Runs with PBE in VASP 6.6.1 determine at which share of Te replaced by Se the density of Te (P3_121) equals 5.8 g/cm³, within 0.1 g/cm³. We can run calculations only at 0, 33.3, 66.7, 83.3 and 100 %.

The search begins at 0 %, with a result of 6.1 g/cm³. The first run uses a setting at the end of the available range and gives a value that is too high. Only settings on one side remain, so the next run uses 33.3 %, which gives 5.8 g/cm³. With the result inside the tolerance around the target of 5.8 g/cm³, the search finishes after two runs.